The aim here is to find the biaxial strain in the (001) plane that gives KTaO3 (cubic perovskite) a density of 6.875 g/cm³, within 0.020 g/cm³. I ran the calculations with PBE in CP2K. The available settings are -1.6, -0.8, 0, +0.8 and +1.6 %. No runs are possible between or beyond these values.

I started at -0.8 %, which gave 7.020 g/cm³. The value so far is too high. Since stretching a crystal usually lowers its density, I moved to 0 %, which gave 6.929 g/cm³.

A linear estimate from the last two runs points to about +0.47 %. I used +0.8 %, the closest available setting, and it gave 6.839 g/cm³. No setting met the tolerance. The target of 6.875 g/cm³ lies between the results for 0 % and +0.8 %, which are neighbouring settings, but neither result is close enough. The closer of the two is +0.8 %, at 6.839 g/cm³. A straight line between the two results reaches the target at about +0.48 %.